The electron affinity of Mg2ZnHgTe4 (R3m) is calculated at several values of thickness of a film with (11-20) faces with PBE in Quantum ESPRESSO, until it reaches 3.95 eV to within 0.03 eV. The settings open to calculation are limited to 4.6, 6.9, 9.1 and 11.4 Å.

Starting at 6.9 Å, the result is 3.76 eV.

As the result is too low and the direction is not yet known, a further run is made at 11.4 Å. This gives 3.96 eV.

The result is within the tolerance, and no further runs are needed.